Tuning the band gap of Mg2Cd3Te4S (Cm) by strain along [010] under uniaxial stress

At which strain along [010] under uniaxial stress does the band gap of Mg2Cd3Te4S (Cm) come to 0.95 eV, within 0.01 eV? I used LDA calculations in SIESTA 5.4.2 to find out. Before the calculations, the crystal structures had been relaxed with PBE. The answer has to come from runs at -2.4, -1.6, -0.8 and 0 %, as I cannot run at any other setting.

The first run, at -1.6 %, gives 0.91 eV.

Since the result is too low and one run cannot show the direction, I ran a second calculation at -0.8 %. The result is 0.95 eV. The result meets the target of 0.95 eV within the tolerance, so the search ends after two runs.